Calculations with VASP 6.6.1 at the PBEsol level were carried out candidate by candidate to find which of 10 crystals of two elements has a transverse speed of sound of 1.477 km/s within 0.100 km/s. Each candidate's mean atomic mass, known in advance, is listed below.

| candidate | structure | mean atomic mass (u) |
|---|---|---|
| MoSb | WC type | 108.86 |
| InC | rock salt | 63.42 |
| AlCd | R-3m | 69.70 |
| CrW | CsCl type | 117.92 |
| ZrV | CsCl type | 71.08 |
| CaHg2 | P6/mmm | 147.09 |
| CaO | rock salt | 28.04 |
| CO2 | P4_32_12 | 14.67 |
| HgPt | P4/mmm | 197.84 |
| Nb2Cu | P4/mmm | 83.12 |

Among crystals of two elements, a higher mean atomic mass has mostly gone with a lower transverse speed of sound in earlier results, and the choice of candidates is guided by this.

We began with Nb2Cu, whose transverse speed of sound comes out as 2.116 km/s. Being too high, this led us to a candidate with a higher mean atomic mass, namely MoSb (108.86 u), for which the calculation gives 2.914 km/s. The result for MoSb runs counter to the rule of thumb and lies further from the target, so the mean atomic mass does not settle the matter by itself. With the result above the target, we turned to CaHg2, whose mean atomic mass of 147.09 u is higher, and found 1.442 km/s. This crystal is therefore the one that was looked for, and the search ends after three runs.